This page records a search among 13 crystals of space group Cmmm for a Fermi velocity of 7.4 ×10⁵ m/s (tolerance 0.2 ×10⁵ m/s). Each candidate was calculated individually with PBE as implemented in FLEUR MaX-R8.1. All calculations start from structures relaxed with PBEsol.

The table below lists the mean atomic mass of each candidate, which is already known.

```
candidate,mean atomic mass (u)
Fe2NiPt,91
TiNbAl2,49
TaMo3,117
Fe2CoPt,91
NbMn,74
TiMo,72
Fe2CoNi,57
Fe2CoPd,69
Fe2GeO,50
TaMo,138
AgRh,105
TaW3,183
AgW3,165
```

Earlier results for crystals of space group Cmmm show that those with a higher mean atomic mass mostly have a higher Fermi velocity. This tendency guides the choice of the next candidate.

A first calculation on Fe2CoNi yields 2.8 ×10⁵ m/s. As the result falls short of the target, the search moves to a higher mean atomic mass. The next candidate, TaW3 (183 u), yields 7.5 ×10⁵ m/s. This is the crystal that was looked for, and the search concludes after two runs.